Which of 13 crystals that contain iron has a volume per atom of 12.672 Å³, within 0.090 Å³? We answer this by calculating one candidate at a time with PBE in VASP 6.6.1.

For every candidate, the mean atomic mass is known beforehand. It is given in the following table.

```
candidate      structure  mean atomic mass (u)
FeCo3         Cu3Au type                    58
ZrInFeAu            P4mm                   115
FeNi6Pt             Pmm2                    75
YFe2B2            I4/mmm                    44
Fe2Re           P6_3/mmc                    99
FeCoW2O8              P2                    51
Ti3Fe4RuC2        P4/mbm                    49
Pr2Fe12Si7           P-6                    55
Mn2Fe2Ni7Pt5       I-42m                   100
MnFeNi3Pt3          P4mm                   109
MnFeNi4Pt2         P-4m2                    92
Mg6FeNiO8          Fm-3m                    24
FeCoF4              Cmmm                    32
```

Among crystals that contain iron, a higher mean atomic mass mostly goes with a larger volume per atom, as earlier results show. We use this to choose which candidate to calculate.

The first calculation, for MnFeNi3Pt3, gives 13.268 Å³.

Since we are above the target, we move to a lower mean atomic mass. Mn2Fe2Ni7Pt5, at 100 u, gives 12.959 Å³.

From a linear estimate through the two most recent results, the target should lie at a mean atomic mass of about 92 u. The next candidate is MnFeNi4Pt2, with 92 u, and it gives 12.633 Å³.

That meets the target of 12.672 Å³, so the search stops with this crystal.